The question is at which pressure the lattice parameter b of AlIn2Sb2P (C2/m) reaches 5.824 Å, within 0.010 Å. Calculations with PBE in CP2K 2026.2 answer it. Calculations are available only at 0, 2, 4 and 6 GPa, so the answer must be chosen from these settings.

The first run, at 0 GPa, gives 5.909 Å. It is known that pressure usually shortens the lattice parameters. The present value is too high, so the search moves to 2 GPa and obtains 5.824 Å. The target of 5.824 Å is thereby reached within the tolerance, after two runs in total.